**Choosing the pressure that gives HfV2SiC4 (P3m1) a wanted density**

At which pressure does the density of HfV2SiC4 (P3m1) come to 6.517 g/cm³, within 0.020 g/cm³? This is answered with calculations in UPET, using PET-OMAD-S. Calculations are available only at 0, 4, 8 and 16 GPa.

A first calculation at 0 GPa yields 6.242 g/cm³.

The current value is too low. From physics, pressure raises the density. The search therefore moves to 4 GPa. This run gives 6.379 g/cm³.

Drawing a straight line through the last two results gives about 8.0 GPa for the target. The nearest setting available is 8 GPa. It yields 6.505 g/cm³.

The result falls inside the tolerance. The search is complete.